Here the task is to find, among 11 crystals of three elements, a crystal with an effective electron mass of 0.44 mₑ, within 0.01 mₑ. The effective electron mass is calculated in VASP 6.6.1 with HSEsol, candidate by candidate.

The table below lists the minimum direct gap of each candidate, taken from calculations made earlier.

| candidate | minimum direct gap (eV) |
|---|---|
| CsNa2P (Heusler) | 1.7 |
| CsNa2Bi (Heusler) | 0.6 |
| LiGaS2 (I-42d) | 4.3 |
| YGaO3 (R3c) | 5.9 |
| ZnBeTe2 (Pmc2_1) | 2.7 |
| Zn3HgSe4 (P-4m2) | 1.5 |
| TiNiGe (half-Heusler) | 1.9 |
| CsNa2Sb (Heusler) | 1.4 |
| Pb2SeS (P-4m2) | 1.3 |
| CsNa2As (Heusler) | 1.3 |
| GaAuS2 (I-42d) | 1.0 |

The choice of candidates rests on earlier results for crystals of three elements: in these, a larger minimum direct gap usually comes with a larger effective electron mass. CsNa2Bi is taken first, with a result of 0.05 mₑ. The value falls short of the target, so the search moves to a larger minimum direct gap, taking LiGaS2 (4.3 eV). Its result is 0.33 mₑ. The last two results, joined by a straight line, point to a minimum direct gap of about 5.8 eV. The next candidate is YGaO3, whose minimum direct gap of 5.9 eV comes closest, and it gives 0.44 mₑ. The result agrees with 0.44 mₑ within the tolerance, which identifies this crystal as the one sought.